Using PBE in Quantum ESPRESSO 7.5, I compute the minimum direct gap of one candidate after another among 11 crystals that contain nitrogen until one is at 0.484 eV to within 0.090 eV. Geometries: relaxed earlier with PBEsol, then kept fixed for these calculations. For each candidate I already have the mean atomic mass:

| candidate | structure | mean atomic mass (u) |
|---|---|---|
| Sc3In2N5 | R-3m | 43.45 |
| AlIn4BN6 | P3m1 | 48.43 |
| ScInN2 | Pm | 46.95 |
| Ba2ZnN2 | I4/mmm | 73.61 |
| In2BN3 | P3m1 | 47.08 |
| ScGa5N6 | Cm | 39.80 |
| ScInN2 | R-3m | 46.95 |
| Hf3Ge3N8 | C2 | 61.82 |
| Sc4GaN5 | I4/m | 31.96 |
| BNO4 | I-4 | 14.80 |
| CaSbCN | R3m | 46.96 |

For crystals that contain nitrogen, earlier results suggest that when the mean atomic mass is higher, the minimum direct gap is mostly smaller. That guides my next pick.

For AlIn4BN6, the first candidate, the result is 0.155 eV. Too low. I moved to ScInN2 (Pm), whose mean atomic mass is lower (46.95 u), and got 1.628 eV. The result is above the target, so I picked In2BN3, with a higher mean atomic mass of 47.08 u. Result: 0.399 eV. Close enough to 0.484 eV. This is the one.